It is asked which of 12 crystals of space group P4/mmm that contain molybdenum has a maximum zone-centre phonon frequency without LO shift of 336 cm⁻¹, within 6 cm⁻¹. The maximum zone-centre phonon frequency without LO shift is calculated with PBEsol in the unnamed code for one candidate at a time.

For each candidate, the mean nearest-neighbour distance has already been calculated. The values are given below.

```
candidate  mean nearest-neighbour distance (Å)
NbCo6Mo                                   2.51
TaNbMo2                                   2.77
HfNbMo2N4                                 2.16
HfMoSi4                                   2.63
VMo7                                      2.69
TaW2Mo                                    2.75
Ti2GaMo                                   2.70
TiNb2Mo3                                  2.74
AlCu2Mo3                                  2.63
AlRu3Mo2                                  2.62
Ta2WMo3                                   2.74
PtWMo2                                    2.77
```

Earlier results for crystals of space group P4/mmm that contain molybdenum show that those with a larger mean nearest-neighbour distance mostly have a lower maximum zone-centre phonon frequency without LO shift. This is used to guide the choice of candidates.

A value of 234 cm⁻¹ results for PtWMo2, the first candidate.

A crystal with a smaller mean nearest-neighbour distance is needed because the last value is too low. The choice falls on AlRu3Mo2 (mean nearest-neighbour distance 2.62 Å), which gives 338 cm⁻¹.

The result lies within the tolerance of the target, so this is the crystal that was looked for, and the search is concluded after two runs.